Task: find the pressure at which the shortest interatomic distance of KTaO3 (cubic perovskite) reaches 2.019 Å, within 0.002 Å. Calculations use PBE in the unnamed plane-wave code. Only -2, -1, 0, 0.3, 0.7, 1.5, 5, 7.5 and 10 GPa are available as settings for the runs.

Run 1 at 7.5 GPa: 1.988 Å. Status: the value is too low. It is known that pressure usually brings the atoms closer together. Setting 0.7 GPa lies on the side this indicates, and its result is 2.010 Å. Fitting a straight line to the last two results puts the target near −2.08 GPa. A run at −2 GPa, the nearest available setting, yields 2.020 Å. This agrees with the target within tolerance, which ends the search.